**Adjusting the lattice parameter a of Ga2Se3 (Cc) by varying the share of Se replaced by Te**

For Ga2Se3 (Cc), the share of Se replaced by Te is to be found at which the lattice parameter a comes to 7.2286 Å ± 0.0200 Å. Each setting is calculated with r2SCAN in VASP 6.6.1. We can perform runs at 0, 33.3, 66.7, 83.3 and 100 %, but at no other settings.

The first run, at 0 %, gives 6.7196 Å. The starting setting was the most extreme one available, and the value it produced was too low. It follows that the answer must lie among the settings on one side only. The next step therefore takes 66.7 %, with the result 7.0855 Å. From the last two results a linear estimate of 93 % follows. The nearest available setting to this is 100 %, which gives 7.2896 Å. Assuming a straight-line dependence through the last two runs, the target would be met at about 90 %. At 83.3 %, the nearest available setting, the result is 7.1913 Å. The target of 7.2286 Å is bracketed by the neighbouring settings 83.3 % and 100 %, but it is reached by neither of them within the tolerance. The smaller deviation belongs to 83.3 %, with 7.1913 Å. Drawing a straight line between the two results, the target would lie at about 90 %.